Using PBE in Quantum ESPRESSO 7.5, we determine the biaxial strain in the (001) plane at which Al3GaIn2P2N4 (P1) attains a minimum direct gap of 1.20 eV, to within 0.04 eV. We compute this quantity only at 0, +1.2, +2.4 and +3.6 %.

Starting at +1.2 %, we obtain a value of 1.26 eV.

This is too high, and a single run does not show which way to go, so we add a second run at +3.6 %, which gives 0.89 eV.

The target lies between the results at +1.2 % and +3.6 %, so we run at +2.4 % next, which gives 1.08 eV.

The search ends without a match. Setting +1.2 % gives the closest result, 1.26 eV, while the target of 1.20 eV falls between the values for +1.2 % and +2.4 %. Interpolating linearly, we estimate that the target corresponds to about +1.6 %.